We seek, among 12 crystals of space group Cm, a crystal whose mean nearest-neighbour distance is 2.369 Å, to within 0.020 Å. Candidates are calculated one after another with PET-OMAD-S in UPET.

We know the mean atomic mass of all candidates beforehand. It is given in the table.

| candidate | mean atomic mass (u) |
|---|---|
| SiGe3Sn4 | 90.1 |
| ZnCd4S5 | 67.5 |
| SiGe2C2 | 39.5 |
| Ga2In4Sb2AsP3 | 84.2 |
| GaIn4As5 | 90.4 |
| CdCu2SnTeS3 | 72.7 |
| Si7Ge3 | 41.4 |
| B3SbAsP | 43.3 |
| AlGaIn2SbAs3 | 84.1 |
| TaNbAsP | 94.9 |
| AlIn3Sb4 | 107.3 |
| Y3Ga3In2N8 | 51.1 |

In earlier results for crystals of space group Cm, the mean atomic mass and the mean nearest-neighbour distance mostly rise together, so a higher mean atomic mass points to a larger mean nearest-neighbour distance. This rule informs the choice.

The search starts with B3SbAsP. The result is 2.021 Å. The value lies below the target. A higher mean atomic mass is called for, and CdCu2SnTeS3, at 72.7 u, gives 2.369 Å. This lies within the tolerance. This crystal is the one that was sought.